Calculations with PBEsol in GPAW 26.7.0 are used to locate the biaxial strain in the (001) plane at which Cs2Pt3Se2S2 (Fmm2) has an effective hole mass of 1.01 mₑ, within 0.01 mₑ. Calculations are available only at -2, -1, 0, +1 and +2 %.

Beginning at +2 %, the calculation returns 0.93 mₑ.
A value that is too low at the extreme setting of the range leaves only one direction open. The search continued with 0 % and obtained 1.01 mₑ.
The value falls within the tolerance, which ends the search after two runs.